The aim is to find the strain along [001] under uniaxial stress at which TiO2 (P4_2/mnm) has a mean nearest-neighbour distance of 1.921 Å, to within 0.001 Å. The runs use Buckingham in LAMMPS. We can only run the calculations at -1.2, 0, +1.2 and +2.4 %.

Run one is at 0 %. It gives 1.927 Å. That is too high. One run does not show which way to go, so a second run follows at +1.2 %. It gives 1.924 Å. A linear estimate based on the last two runs gives +2.4 %. Next is +2.4 %, the closest available setting, with a result of 1.921 Å. That is within the tolerance, and the search ends after three runs.